**Dependence of the electron affinity of LiBiCl4 (single layer) on biaxial strain in its plane**

Calculations with PBE in CP2K serve to find the biaxial strain in its plane that brings the electron affinity of LiBiCl4 (single layer) to 4.76 eV, to within 0.01 eV. Calculations are available only at -1.5, -0.75, 0, +0.75 and +1.5 %, so the answer must be chosen from these settings.

Starting at +0.75 % gives 4.72 eV.

The value is below the target. As a single point gives no direction, the next run is at 0 %, which yields 4.68 eV.

The last two points, joined by a straight line, meet the target at roughly +1.50 %. The closest available setting is +1.5 %, with a result of 4.76 eV.

This agrees with the target of 4.76 eV within the tolerance, so the search ends after three runs.